## Band gap of SiCO4 (P2) as a function of biaxial strain in the (001) plane

A target band gap of 6.21 eV, with a tolerance of 0.03 eV, is set for SiCO4 (P2). The required biaxial strain in the (001) plane is located by calculations with PBE in VASP. Before these calculations, the structures were relaxed with PBEsol. Runs are possible only at the following settings: 0, +1.5, +3 and +4.5 %.

The first run, at 0 %, gives 6.54 eV. +1.5 % was chosen next and gave 6.41 eV. It was selected because the first run, made at an extreme setting, gave a value that was too high, which leaves only the settings on one side. A straight-line estimate through the last two points gives about +3.8 %. The nearest available setting is +4.5 %, and it yields 6.01 eV. The last two runs, joined by a straight line, point to about +3.0 %. The nearest setting that can be used is +3 %, where 6.22 eV is found. This lies within the tolerance of the target, and the search is stopped here.